# Volume per atom of CsClO4 (F-43m) as a function of biaxial strain in the (111) plane

The aim is to find the biaxial strain in the (111) plane at which CsClO4 (F-43m) has a volume per atom of 22.74 Å³ within 0.04 Å³, using PBE calculations in VASP 6.6.1. Runs are available only at 0, +1.2, +2.4 and +3.6 %.

A first calculation at +1.2 % yields 22.26 Å³.

The result so far is too low. Since stretching a crystal usually gives it more volume, the next run uses +3.6 %, which gives 22.74 Å³.

This meets the target of 22.74 Å³ within the allowed deviation. No further runs are needed.